# Finding the share of Si replaced by C that gives Si (diamond) the wanted density

Our question is this: which share of Si replaced by C brings the density of Si (diamond) to 3.487 g/cm³, to within 0.060 g/cm³? To find out, we run calculations with PET-OMat-S in UPET 0.3.1. Only the settings 0, 25, 50, 75 and 100 % can be used for the runs, so we have to pick from this list.

Our first run is at 75 %. It gives 3.286 g/cm³. The result is too low, but a single run does not show which way to move. A second run at 25 % gives 2.684 g/cm³. A straight line through the last two runs reaches the target at about 92 %. The nearest setting available is 100 %, and it gives 3.496 g/cm³. This result is within the tolerance, and we are done after three runs.

For an overview, the following table collects all the runs in the order they were carried out.

| share replaced (%) | density (g/cm³) |
|---|---|
| 75 | 3.286 |
| 25 | 2.684 |
| 100 | 3.496 |